# Tuning CdO (zinc blende) to a target minimum direct gap by way of the thickness of a film with (110) faces

The question is at which thickness of a film with (110) faces the minimum direct gap of CdO (zinc blende) comes to 0.72 eV, within 0.02 eV. It is settled by RPBE+D3 calculations run in GPAW. Geometries come from an earlier relaxation with PBE. We can run at 5.5, 7.3, 9.1 and 10.9 Å, nothing in between.

First run at 10.9 Å gives 0.53 eV.
Since the first run was at the end of the range and already came out too low, the search can move in one direction only. 7.3 Å gives 0.72 eV.
This is within the tolerance, so the search ends.